## Finding a given formation energy within crystals of 5 elements

Among 11 crystals of 5 elements, one with a formation energy of −1.8269 eV/atom, within 0.0900 eV/atom, is sought. Each candidate gets a separate PBE calculation in CP2K 2026.2.

The volume per atom of every candidate is known from earlier calculations:

| candidate | structure | volume per atom (Å³) |
|---|---|---|
| HfTiWMoSi4 | Pm | 15.520 |
| MgZnCd2TeS3 | Pm | 26.211 |
| ZrAlIn2BO6 | R3m | 15.287 |
| GeSnSb2Te3Se2 | Cm | 31.809 |
| HfTiW2N4O4 | Cm | 13.357 |
| Ge2BiSbTe2Se3 | Cm | 30.510 |
| ZrHfGeSnO8 | I-4 | 11.287 |
| BaSrZrSnO6 | I-4 | 14.566 |
| HfSiGeSnO8 | P-1 | 10.803 |
| Zr3HfNb2C3N3 | P31m | 12.033 |
| Hf2Sn2TeSe2S5 | P1 | 26.132 |

Earlier results for crystals of 5 elements show that a larger volume per atom mostly goes with a higher formation energy. This guides the choice.

The search starts with ZrHfGeSnO8, which gives −2.4745 eV/atom.

Too low, so the search moves to a larger volume per atom and takes HfTiWMoSi4 (15.520 Å³), which yields −0.2900 eV/atom.

Drawing a straight line through the two latest points gives a volume per atom near 12.542 Å³, so Zr3HfNb2C3N3 (12.033 Å³) is next. It gives −1.1523 eV/atom.

After three runs, the search stops without a result. The results and the search rule place the wanted volume per atom between 11.287 Å³ and 12.033 Å³. None of the untried candidates lies in this interval. The nearest value came from ZrHfGeSnO8: −2.4745 eV/atom.